# The pressure at which ZnPbTeS (P4/mmm) reaches the lattice parameter c I was after

Using PET-MAD-S 1.6 in UPET, I looked for the pressure at which the lattice parameter c of ZnPbTeS (P4/mmm) equals 6.2316 Å to within 0.0040 Å. The settings available to me were limited to 0, 0.5, 1 and 1.5 GPa.

The first calculation, at 0 GPa, comes out at 6.2849 Å. So far the value was too high. It is well established that pressure usually shortens the lattice parameters, so the next setting to try was 1 GPa, and it gave 6.2292 Å.

Since this is within the tolerance, there was no need for another run. By interpolation between the runs, 6.2316 Å itself lies at about 0.957 GPa.